A target static permittivity among crystals of space group P2_1/m that contain oxygen

Calculations with PBEsol in VASP are used to find which of 12 crystals of space group P2_1/m that contain oxygen has a static permittivity of 10.58, within 0.60. They are made for one candidate at a time. The table below lists the band gap of each candidate, as known from earlier calculations.

```
candidate  band gap (eV)
TiSnO3               2.0
KClO3                5.4
K2HBrO               3.6
CsClO3               5.5
RbClO3               5.5
GeSO3                3.1
MgGeO2               2.1
LaScO3               3.8
BaSO3                4.3
BaSeO3               3.7
LuScO3               3.9
KBrO3                4.2
```

In earlier results for crystals of space group P2_1/m that contain oxygen, the crystals whose band gap is larger mostly have a static permittivity that is lower. This trend guides the choice.

Starting with K2HBrO, we find a static permittivity of 6.43.

The value falls short, so we pick GeSO3, whose band gap is smaller at 3.1 eV. It yields 9.57.

Too low. Following the rule of thumb, we choose MgGeO2, whose band gap of 2.1 eV is smaller, and find 10.48.

With this, the crystal that matches the target of 10.58 has been found.